To identify which of 10 films that contain tellurium had an ionisation energy of 5.421 eV within 0.050 eV, the candidates were calculated individually with PBEsol in VASP 6.6.1. The following table records the band gap of the candidates, taken from calculations made earlier.

\begin{tabular}{lrrr}
\hline
candidate & crystal structure & film & band gap (eV) \\
\hline
MnCdTeSe(11-20) & R3m & 4.4 Å & 0.559 \\
Cd2Hg2Te3Se(11-20) & P3m1 & 4.5 Å & 1.788 \\
In2TeS(110) & Pmn2\_1 & 7.8 Å & 0.755 \\
Cd4TeSeS2(010) & Cm & 4.3 Å & 2.279 \\
MgTe(11-20) & wurtzite & 4.6 Å & 2.976 \\
TeO2(010) & P2\_12\_12\_1 & 9.9 Å & 2.860 \\
ZnCd2Te3(010) & Imm2 & 6.7 Å & 1.524 \\
SnPb4Te4Se(11-20) & R3m & 9.1 Å & 0.721 \\
Zn5TeSeS3(010) & Imm2 & 5.9 Å & 1.355 \\
Sc2Sb2Te5Se(010) & Cm & 4.0 Å & 0.923 \\
\hline
\end{tabular}

Earlier results for films that contain tellurium showed that those with a larger band gap mostly had a higher ionisation energy, and this guided the choice of candidates. Starting with SnPb4Te4Se(11-20), the calculation gave 4.670 eV. As the value fell short of the target, the next candidate was Cd4TeSeS2(010), whose band gap was larger at 2.279 eV. The result was 5.892 eV. By a linear estimate from the two latest results, the target corresponds to a band gap of about 1.678 eV. The closest remaining candidate, Cd2Hg2Te3Se(11-20) at 1.788 eV, yielded 5.404 eV. The value agreed with the target of 5.421 eV, so this crystal was taken as the one sought.